Which of 14 crystals with the rock-salt structure has a longitudinal speed of sound of 3.325 km/s, within a tolerance of 0.200 km/s? To answer this, the longitudinal speed of sound is computed for each candidate in turn with MACE-MPA-0 in MACE.

The following table lists the candidates together with their mean atomic mass, which is already known.

| candidate | mean atomic mass (u) |
|---|---|
| ZnTe | 96 |
| InTe | 121 |
| ZrC | 52 |
| AlAs | 51 |
| ScN | 29 |
| LaSe | 109 |
| SnS | 75 |
| ScSb | 83 |
| ScAs | 60 |
| ScBi | 127 |
| GeS | 52 |
| ScP | 38 |
| YBi | 149 |
| ScS | 39 |

The choice of candidates rests on earlier findings for crystals with the rock-salt structure, according to which their mean atomic masses and longitudinal speeds of sound mostly vary in opposite directions.

The first candidate is ScS, and its longitudinal speed of sound comes out at 7.199 km/s. Because this value is above the target, the next calculation concerns LaSe, whose mean atomic mass is higher, at 109 u. It returns 4.164 km/s. According to a straight line through the two most recent results, the target corresponds to a mean atomic mass of about 128 u. The candidate closest to this value is ScBi, with 127 u, and it produces 3.695 km/s. A straight line through the last two results places the target at a mean atomic mass of about 141 u. Among the remaining candidates, YBi comes nearest, with 149 u, and gives 3.455 km/s. Accordingly, this is the crystal sought, and no further candidates need to be examined.